The task is to locate the biaxial strain in the (0001) plane for which the in-plane stress of TiMoTe2S2 (P-6m2) equals 2.1 GPa, with a tolerance of 0.2 GPa. All runs use PBE+D3(BJ) in GPAW. Because the runs were restricted to -1.5, -0.75, +0.75 and +1.5 %, intermediate settings are not considered here.

The search begins at −0.75 %, where the result is −1.2 GPa. As the result is too low and more stretching needs more tensile stress, the search moves to +0.75 %. That run gives 1.1 GPa. A straight line through the last two runs reaches the target at about +1.40 %. The nearest available setting is +1.5 %, which gives 2.2 GPa. That value is acceptable, and the search is complete.